## Finding the biaxial strain in the (001) plane for a set in-plane stress in LiCl (rock salt)

Here, r2SCAN calculations in VASP 6.6.1 locate the biaxial strain in the (001) plane that gives LiCl (rock salt) an in-plane stress of -0.7 GPa to within 0.2 GPa. Runs are possible at -2, -1, +1 and +2 % only.

The first run, at +2 %, gives 1.3 GPa. The current value is too high. It is known that more stretching needs more tensile stress. This points the search to -1 %, and the run there gives -0.7 GPa. This result is close enough to -0.7 GPa, and the search ends after two runs.